## Finding the strain along [0001] under uniaxial stress that gives YbMg2BiSb (P3m1) a target minimum direct gap

We want to find the strain along [0001] under uniaxial stress at which YbMg2BiSb (P3m1) has a minimum direct gap of 1.03 eV, give or take 0.01 eV. The runs use SCAN in VASP. You can choose from -2.25, -1.5, -0.75 and 0 %. Other settings cannot be run.

At 0 %, the first calculation comes out at 1.15 eV.

With the first run at the end of the range already too high, every remaining candidate lies on one side. The workflow picks -0.75 % and obtains 1.12 eV.

The last step went the right way but not far enough, so we go further, to -1.5 %. It gives 1.08 eV.

Going by a straight line through the two latest results, the target should be at roughly -2.44 %. So we take -2.25 %, the nearest available, and obtain 1.02 eV.

This is within the tolerance of the target, so the search stops here.

The table below lists every run described above, in the order they were carried out.

| strain (%) | minimum direct gap (eV) |
|---|---|
| 0 | 1.15 |
| -0.75 | 1.12 |
| -1.5 | 1.08 |
| -2.25 | 1.02 |